### Screening crystals with the zinc-blende structure by band gap

This search covers 12 crystals with the zinc-blende structure. The target is a band gap of 3.28 eV, within 0.10 eV. We run WC in FLEUR for one candidate at a time. The structures used here come from an earlier relaxation with r2SCAN, which is another method.

The table below lists the known mean atomic mass of each candidate.

```
candidate  mean atomic mass (u)
CdSe                         96
BP                           21
BeSe                         44
GaP                          50
AlP                          29
ZnO                          41
InP                          73
ZnSe                         72
ZnTe                         96
InGe                         94
HgS                         116
AlN                          20
```

Among crystals with the zinc-blende structure, the band gap is mostly smaller where the mean atomic mass is higher. This is known from earlier results. We choose candidates with it in mind.

The first candidate is HgS. The calculation gives 0.00 eV. Too low. We move to a lower mean atomic mass and choose AlN, whose mean atomic mass is 20 u. The result is 3.22 eV. This value is close enough to 3.28 eV. We have found our crystal.